At which biaxial strain in the (010) plane does the density of AlInB2N4 (Pm) reach 4.359 g/cm³, to within 0.010 g/cm³? Calculations with r2SCAN in VASP answer the question. The available runs cover 0, +1, +2 and +3 % and nothing in between.

The search opens at 0 %, where the result is 4.441 g/cm³. So far the result is too high, and stretching a crystal usually lowers its density. That points the search toward +1 %, where the value becomes 4.365 g/cm³. This result falls inside the tolerance, and the search stops here.